Worked exercise: searching point defects in crystals that contain barium for a given substitution energy

Among 11 point defects in crystals that contain barium, one with a substitution energy of −0.44 eV, within 0.07 eV, is to be found. Candidates are calculated one by one with HSE06 in the unnamed plane-wave code. We start from known values. The change in volume per atom of each candidate has been calculated before, and the table shows the results.

| candidate | crystal structure | defect | change in volume (%) |
|---|---|---|---|
| Ba2ZnAsN | P2_1/m | In-doped, cell of 40 atoms | 1.136 |
| BaCu6As2 | P4/mmm | Ge-doped, cell of 36 atoms | 0.161 |
| BaBiO3 | R-3 | Se-doped, cell of 30 atoms | 5.368 |
| Ba2MgGa7 | P-4m2 | Ag-doped, cell of 40 atoms | −0.460 |
| BaTiS4 | C2/c | Zr-doped, cell of 48 atoms | 0.991 |
| BaIn9Ir2 | P6/mmm | Zn-doped, cell of 24 atoms | −0.998 |
| BaBBiS4 | P-1 | In-doped, cell of 42 atoms | 2.854 |
| BaMg2Ge2 | I4/mmm | Li-doped, cell of 25 atoms | −0.505 |
| BaCu4As2 | R-3m | Sn-doped, cell of 28 atoms | 2.100 |
| BaYAgTe3 | Cmcm | Sr-doped, cell of 36 atoms | −0.774 |
| BaAl2Se2S2 | Cccm | O-doped, cell of 28 atoms | −2.039 |

We can be guided by a trend seen before in point defects in crystals that contain barium: those with a larger change in volume per atom mostly have a higher substitution energy. Starting with Ge-doped BaCu6As2, we find a substitution energy of 1.10 eV. This is too high, so we turn to a crystal with a smaller change in volume per atom: O-doped BaAl2Se2S2, with −2.039 %. It gives −1.86 eV. A straight line through the last two results puts the target at a change in volume per atom of about −0.984 %. Of the remaining crystals, Zn-doped BaIn9Ir2 comes nearest (−0.998 %), and it gives 0.25 eV. At this point the search stops without a match. From the results so far and the rule that guided the search, the crystal we want should have a change in volume per atom between −2.039 % and −0.998 %, yet none of the untried candidates falls in that range. The closest result came from Zn-doped BaIn9Ir2, with 0.25 eV.